Here we search among 10 crystals of space group Fm-3m that contain oxygen for a lattice parameter a of 8.1890 Å. A result within 0.0080 Å counts as a match. We calculate the candidates one after another with PBE in Quantum ESPRESSO 7.5. The following table gives the mean atomic mass of each candidate. These values are known before the search begins.

| candidate | mean atomic mass (u) |
|---|---|
| Ba2MgWO6 | 58 |
| Y2AlBiO6 | 51 |
| Ca2TiPbO6 | 43 |
| Na2NbSbO6 | 36 |
| HfTiPb2O6 | 74 |
| Ba2SbPO6 | 52 |
| Ca2HfSnO6 | 47 |
| TaPb2BiO6 | 90 |
| Sr2ZrTiO6 | 41 |
| Sr2CuWO6 | 52 |

Among crystals of space group Fm-3m that contain oxygen, a higher mean atomic mass mostly goes together with a larger lattice parameter a, as earlier results show. This gives us a useful hint for choosing the next candidate.

To begin, we calculate Y2AlBiO6 and obtain a lattice parameter a of 8.1444 Å. Since the value is too low, a crystal with a higher mean atomic mass is chosen next. This is Ba2MgWO6, with 58 u, and it gives 8.1912 Å. This matches the target of 8.1890 Å, so this crystal is the one we were looking for. The search took two runs.